The question here is which biaxial strain in the (0001) plane brings the mean nearest-neighbour distance of Sn2Se3S (P3m1) to 2.6670 Å within 0.0010 Å, and we address it with PET-OMat-S+D3(BJ) in UPET. Only the settings -2.25, -1.5, -0.75 and 0 % were available for the calculations, and any answer must be drawn from them.

Starting at −1.5 %, the calculation returns 2.6747 Å.

The value so far was too high. Because stretching a crystal usually moves its atoms apart, the next run used −2.25 %, which gave 2.6668 Å. The search ends at −2.25 %, where the result of 2.6668 Å meets the target of 2.6670 Å, after two runs.